**Search over biaxial strain in the (111) plane for a target volume per atom of ZnTe (zinc blende)**

At which biaxial strain in the (111) plane does ZnTe (zinc blende) reach a volume per atom of 28.54 Å³, within 0.04 Å³? This is determined by calculations with PBEsol in VASP. Runs exist for 0, +0.75, +1.5 and +2.25 % only. Other settings are not covered.

Run 1: 0 %, result 27.94 Å³. +1.5 % is chosen next. The value so far is too low, and stretching a crystal usually gives it more volume. The run with +1.5 % gives 28.52 Å³. This is within the tolerance, and the search ends.